Picking one of the crystals that contain boron by its shear modulus

We have 11 crystals that contain boron to choose from. We want one with a shear modulus of 99.69 GPa, give or take 6.00 GPa. Each candidate is calculated in turn with PET-OMat-S in UPET.

First, the mean nearest-neighbour distance of every candidate. Earlier calculations give these values:

```
candidate  structure  mean nearest-neighbour distance (Å)
AlB3N4          Amm2                                 1.61
CaMgB8        Pmn2_1                                 1.87
AlFe3B         Pm-3m                                 2.06
B2SbP          P-4m2                                 2.08
Ga2B2SbP3       Fmm2                                 2.15
CoPdB2         I-4m2                                 1.99
ZrB2          P6/mmm                                 2.07
B3SbAsP           Cm                                 2.04
Zr2CrB2       P4/mbm                                 2.24
NbAlB4          Pmmm                                 1.97
Al3InB2P6         Cm                                 2.17
```

Earlier results for crystals that contain boron show that those with a larger mean nearest-neighbour distance mostly have a lower shear modulus. We use this to guide the choice.

We start with CaMgB8. The result is 120.90 GPa. The result is too high. We move to a larger mean nearest-neighbour distance and take NbAlB4 (1.97 Å). It gives 146.07 GPa. The result for NbAlB4 moved away from the target. That goes against the rule of thumb. So the mean nearest-neighbour distance is not all that counts. The search goes on. We are above the target. So we look for a larger mean nearest-neighbour distance. Ga2B2SbP3, at 2.15 Å, gives 57.48 GPa. Using a straight line through the last two results, we aim for a mean nearest-neighbour distance near 2.06 Å. The best match left is AlFe3B, at 2.06 Å. It gives 97.59 GPa. The search is over after four runs: this crystal is the one we were looking for.